Among 10 crystals of 5 elements, a volume per atom of 25.8 Å³ (tolerance 0.8 Å³) is sought. Each candidate is calculated in turn with PBE using VASP 6.6.1.

For all candidates, the mean atomic mass is known beforehand:

<table>
<tr><th>candidate</th><th>mean atomic mass (u)</th></tr>
<tr><td>In2Tl2IBr2Cl (P4mm)</td><td>120</td></tr>
<tr><td>CoNi2PdSi2Ge2 (Pm)</td><td>61</td></tr>
<tr><td>Sn2Pb2P2BrCl (P2/m)</td><td>104</td></tr>
<tr><td>Mn2Co4NiPdO8 (C2/m)</td><td>40</td></tr>
<tr><td>BaSr2MgGe2O8 (P-3m1)</td><td>44</td></tr>
<tr><td>Sr3CaSc2Ru2O12 (R3)</td><td>39</td></tr>
<tr><td>Cs2CdFeGe6N6 (Fm-3m)</td><td>60</td></tr>
<tr><td>ZrHfTi2Cr2N6 (C2)</td><td>46</td></tr>
<tr><td>Zn2Cd2HgSe3S2 (Cm)</td><td>86</td></tr>
<tr><td>SrZrHfSnO6 (R3m)</td><td>57</td></tr>
</table>

The choice follows a trend seen in earlier results for crystals of 5 elements: where the mean atomic mass is higher, the volume per atom is mostly larger.

Starting with Mn2Co4NiPdO8 gives a volume per atom of 10.3 Å³. To bring the value up, Zn2Cd2HgSe3S2 is taken next, with a higher mean atomic mass of 86 u. It gives 25.8 Å³. The target value 25.8 Å³ is met by this crystal, and the search stops.